## Finding the biaxial strain in the (001) plane that gives AlGa2N3 (I-4m2) a chosen minimum direct gap

This section looks for the biaxial strain in the (001) plane at which AlGa2N3 (I-4m2) has a minimum direct gap of 4.013 eV. A deviation of 0.005 eV is allowed. The calculations use GLLB-SC in GPAW. Before these calculations, all structures were relaxed with PBEsol. We were limited to runs at -1, -0.5, 0, +0.5 and +1 %.

I started at 0 %. This gives 3.964 eV. The first result is too low. It is not yet clear which way to go. To find out, a run at +0.5 % follows. It gives 3.945 eV. A linear estimate from the last two runs puts the target near -1.29 %. The closest setting I can use is -1 %. The result there is 4.015 eV. This result is within the tolerance of the target. The search ends here.